Which of the crystals that contain gallium has the minimum direct gap I need

The question is which of 9 crystals that contain gallium has a minimum direct gap of 1.2 eV, within 0.1 eV. I calculated candidates one at a time using r2SCAN in VASP. Structure relaxation was done earlier with PBE, and I kept those structures here.

The table below lists the mean atomic mass of each candidate, which was already known.

| candidate | mean atomic mass (u) |
|---|---|
| Ga7Sb4P3 (Imm2) | 76.3 |
| AlGa2SbAs2 (Cm) | 73.0 |
| YSc2Ga2N5 (R-3m) | 38.8 |
| Y2AlGaIn2N6 (Pm) | 49.0 |
| Sc2GaInN4 (P2/m) | 41.3 |
| Ga2O3 (R-3c) | 37.5 |
| AlGaIn2P4 (P3m1) | 56.3 |
| YGa2InO6 (R3) | 43.9 |
| Al2GaSb2As (P3m1) | 73.7 |

I chose the next candidate using a trend from earlier results for crystals that contain gallium: where the mean atomic mass is higher, the minimum direct gap is mostly smaller.

The search starts at YGa2InO6, whose minimum direct gap is 3.0 eV. Since the result is above the target, I picked AlGa2SbAs2, with a higher mean atomic mass of 73.0 u. Its result is 0.7 eV. Too low. I moved to AlGaIn2P4, whose mean atomic mass is lower at 56.3 u, and got 1.0 eV. Drawing a straight line through the last two results points to a mean atomic mass near 45.2 u. I ran Y2AlGaIn2N6, with 49.0 u, and got 1.9 eV. After four runs, the search ends without a match. Going by the results so far and the rule I used to pick candidates, the crystal I am after should have a mean atomic mass between 49.0 u and 56.3 u, but none of the untried candidates falls in that range. The closest I got was AlGaIn2P4, at 1.0 eV.